# Tuning the density of LuYTa2O8 (P2) through the biaxial strain in the (010) plane

The task is to find the biaxial strain in the (010) plane at which LuYTa2O8 (P2) has a density of 8.454 g/cm³, within 0.020 g/cm³. Calculations with MACE-MPA-0+D3(BJ), run in MACE, provide the answer. The available runs cover -2.4, -1.2, 0, +1.2 and +2.4 % and nothing in between.

The first run, at 0 %, gives 8.606 g/cm³. It is known that stretching a crystal usually lowers its density. With the current value too high, the search moves to +1.2 % and obtains 8.527 g/cm³. A linear estimate based on the last two runs lands at about +2.3 %, so the next run uses +2.4 %, the nearest available setting. It gives 8.447 g/cm³. This result falls inside the tolerance, and the search stops here.